Question: which of 13 point defects in crystals that contain hafnium reaches a change in volume per atom of -2.4 %, to within 0.2 %? Candidates are run one after another with PBEsol in Quantum ESPRESSO. From earlier calculations, the candidates have the following values of distance to the site's neighbours:

| candidate | crystal structure | defect | mean distance to neighbours (Å) |
|---|---|---|---|
| Zr4Hf3C2N5 | I4mm | 20% O | 2.30 |
| HfVSi | P4/nmm | 12.5% Zr | 2.71 |
| Zr3HfC4 | P4/mmm | W-doped, cell of 32 atoms | 2.23 |
| ZrHf2TiN4 | Pmmm | Cl-doped, cell of 32 atoms | 2.47 |
| HfTa2C3 | P-3m1 | 5.56% P | 2.44 |
| Hf4C3N | Cmmm | B-doped, cell of 32 atoms | 2.33 |
| Zr3HfN4 | P-3m1 | 5.56% Ti | 2.22 |
| Hf4AlN3 | P6_3/mmc | 16.7% C | 2.24 |
| HfSnO4 | Cmmm | 6.25% F, +3% biaxial strain in the (001) plane | 2.24 |
| HfVO4 | Cmmm | Ti-doped, cell of 24 atoms | 1.96 |
| Zr2Hf2CN3 | R-3m | W-doped, cell of 32 atoms | 2.25 |
| HfC | I4/mmm | 6.25% N, +1% biaxial strain in the (001) plane | 2.32 |
| HfTi2N3 | P-3m1 | 16.7% Se | 2.69 |

Since earlier results for point defects in crystals that contain hafnium show a larger distance to the site's neighbours mostly going with a larger change in volume per atom, the search follows that pattern when choosing candidates.

A first calculation for HfVSi with 12.5% Zr gives a change in volume per atom of 0.3 %.

Since that is too high, we pick Cl-doped ZrHf2TiN4, whose distance to the site's neighbours is smaller at 2.47 Å. Its result is 3.2 %.

With Cl-doped ZrHf2TiN4, the result moved away from the target instead of toward it. The distance to the site's neighbours isn't all that counts, so we go on with the search. Since that is too high, we pick Zr3HfN4 with 5.56% Ti, whose distance to the site's neighbours is smaller at 2.22 Å. Its result is -0.8 %.

The result is above the target, so the next candidate should have a smaller distance to the site's neighbours. Ti-doped HfVO4, with 1.96 Å, comes out at -2.3 %.

So this is the crystal we were looking for.